Finding the right pressure for the lattice parameter a of Ge5Se3S2 (C2/m)

This search looks for the pressure that gives Ge5Se3S2 (C2/m) a lattice parameter a of 12.9915 Å, within 0.0060 Å. Each run is a calculation with MACE-MPA-0 in MACE. Runs were possible at a fixed set of values, namely 0, 0.5, 1 and 1.5 GPa.

A first run at 1.5 GPa returns 12.9779 Å. A known effect guides the next step: pressure usually shortens the lattice parameters. The value so far is too low. So the search moves to 0.5 GPa. That run gives 13.0438 Å. The target lies between the results at 0.5 GPa and 1.5 GPa. So the next run is at 1 GPa, between the two. It gives 13.0096 Å. The target of 12.9915 Å sits between two neighbouring settings, 1 GPa and 1.5 GPa. Both results stay outside the tolerance. So the search ends without a hit. The closest result belongs to 1.5 GPa: 12.9779 Å. A straight line between the two points meets the target at about 1.29 GPa.